# Matching a target density within a set of crystals that contain carbon

This search asks which of 10 crystals that contain carbon reaches a density of 4.8 g/cm³, within 0.2 g/cm³. The density is computed for a single candidate at each step, with r2SCAN in VASP. Below, each candidate is listed with its mean atomic mass, which we already know.

| candidate | mean atomic mass (u) |
|---|---|
| Si3GeSnC5 (C222_1) | 34 |
| Ti2W2CN (I-4m2) | 82 |
| Hf2Ti2CN3 (Cm) | 63 |
| HfSi7C8 (Pm) | 29 |
| Ta2NbAsC2 (Pm) | 92 |
| SiC (WC type) | 20 |
| ScNbC2 (P4/mmm) | 40 |
| ZrNb3C4 (R-3m) | 52 |
| TaSiSnC (P3m1) | 85 |
| NiPd5C2 (C2) | 77 |

In earlier results for crystals that contain carbon, mean atomic mass and density mostly rise together: a higher mean atomic mass tends to mean a higher density. We start with Ta2NbAsC2, whose density comes out as 10.6 g/cm³. Too high. We move to Si3GeSnC5, whose mean atomic mass is lower at 34 u, and get 4.8 g/cm³. That meets the target of 4.8 g/cm³, and this crystal is the one we were after.